### Target surface energy in films that contain indium

The question is which of 10 films that contain indium reaches a surface energy of 0.29 J/m², with a tolerance of 0.03 J/m². Candidates are calculated individually with MACE-MPA-0 in MACE 0.3.16.

The table lists the mean nearest-neighbour distance of each candidate, taken from earlier calculations.

```
candidate	crystal structure	film	mean nearest-neighbour distance (Å)
La2InNi2(100)	P4/mbm	7.5 Å	2.6489
ScInO3(100)	C2/m	5.7 Å	2.0800
In5AsP4(100)	I-4m2	6.4 Å	2.5530
In3AsPN(11-20)	P3m1	6.1 Å	2.3490
AlInCO(11-20)	P3m1	3.4 Å	1.9010
Al3In2Sb4As(11-20)	R3m	6.7 Å	2.6436
AlIn5N6(10-10)	P31m	5.3 Å	2.0388
Ga3In2As5(100)	C2	9.2 Å	2.5804
InCuTe2(110)	I-42d	6.5 Å	2.6188
InAu3Sb2(110)	I4/mmm	8.4 Å	2.8069
```

The candidates are films that contain indium. For such films that contain indium, earlier results link a larger mean nearest-neighbour distance with a lower surface energy in most cases. The choice relies on this link. The first candidate is ScInO3(100), with a surface energy of 0.84 J/m². The result is too high, so the next candidate has a larger mean nearest-neighbour distance: In5AsP4(100), at 2.5530 Å. It gives 0.55 J/m². The value exceeds the target, so the search moves to a larger mean nearest-neighbour distance. InAu3Sb2(110), at 2.8069 Å, gives 0.29 J/m². This is within the tolerance. The search ends after three runs with this crystal.